### A search over the strain along [0001] under uniaxial stress for a target band gap in Al5GaN6 (P31m)

Here I looked for the strain along [0001] under uniaxial stress that gives Al5GaN6 (P31m) a band gap of 3.68 eV, allowing a deviation of 0.01 eV. All runs used LDA in ABINIT. For the crystal structures, a relaxation with another method, PBEsol, was done first. Since the calculations can only be done at -4.5, -3, -1.5 and 0 %, the question really comes down to which of these settings gets closest.

I started at 0 %, which gives 3.81 eV.
Starting at an extreme setting has a useful consequence here: the value was too high, so every remaining candidate lies on the same side. The next run used -3 % and returned 3.74 eV.
A linear estimate from the last two runs suggests -5.6 %. I ran the nearest available setting, -4.5 %, and got 3.68 eV.
This is close enough to the target of 3.68 eV, and the search ends after three runs.